### Which of the crystals that contain lead had the effective hole mass we wanted

The search ran over 9 crystals that contain lead, looking for an effective hole mass of 0.478 mₑ within 0.020 mₑ. Candidates were calculated one after another with PBE in Quantum ESPRESSO. The structures we used had already been relaxed with PBEsol, a different method from the one used here. From earlier calculations we already had the minimum direct gap of each candidate, listed below.

| candidate | structure | minimum direct gap (eV) |
|---|---|---|
| ZrHfPb2O6 | P4mm | 2.68 |
| HfTiPb2O6 | Fm-3m | 2.59 |
| Pb3TeSeS | I4mm | 0.40 |
| HfSnPb2O6 | I4mm | 2.75 |
| CdPb3Te4 | R-3m | 0.72 |
| ZrTiPb2O6 | R3m | 2.79 |
| HfTiPb2O6 | I4mm | 2.67 |
| CaPbTe2 | R-3m | 1.48 |
| Zn4PbSe5 | R3m | 1.19 |

Earlier work on crystals that contain lead had shown that a larger minimum direct gap mostly meant a larger effective hole mass, so we chose accordingly.

We picked ZrHfPb2O6 to start with, and it came out at 0.589 mₑ. The value was too high. Next came HfTiPb2O6 (I4mm), a crystal with a smaller minimum direct gap (2.67 eV), and it gave 0.509 mₑ. That was too high, so the next crystal had a smaller minimum direct gap. It was HfTiPb2O6 (Fm-3m), with 2.59 eV, and it gave 0.453 mₑ. We stopped the search without a match. Going by the rule that guided it and what we had already computed, the minimum direct gap had to land between 2.59 eV and 2.67 eV to reach 0.478 mₑ. No candidate we hadn't tried yet sat in that window. Of everything we ran, HfTiPb2O6 (Fm-3m) came closest, with 0.453 mₑ.